## The maximum zone-centre phonon frequency without LO shift of crystals of space group R-3m that contain nitrogen: a search for a given value

Among 11 crystals of space group R-3m that contain nitrogen, a crystal with a maximum zone-centre phonon frequency without LO shift of 1970.6 cm⁻¹ within 60.0 cm⁻¹ is sought. The candidates are calculated one after another with optB88-vdW in SIESTA 5.4.2. Earlier calculations provide the mean nearest-neighbour distance for each candidate, as summarized below.

```
candidate	mean nearest-neighbour distance (Å)
ZnGeN2	2.1157
MgCN2	1.4932
CdCN2	1.5428
ZnSnN2	2.2664
GaInN2	2.2327
YGaN2	2.2854
HfIN	2.4587
HfNCl	2.3319
CaCN2	1.5592
SnCN2	1.5976
ScInN2	2.2895
```

For crystals of space group R-3m that contain nitrogen, it is known from earlier results that the maximum zone-centre phonon frequency without LO shift is mostly lower where the mean nearest-neighbour distance is larger. This relation served as a guide in the search.

The first candidate is SnCN2, for which a maximum zone-centre phonon frequency without LO shift of 1830.2 cm⁻¹ is obtained. The result lies below the target. Accordingly, CdCN2, whose mean nearest-neighbour distance of 1.5428 Å is smaller, is calculated next and gives 1975.3 cm⁻¹. This crystal meets the target within the tolerance and is thus the one being looked for.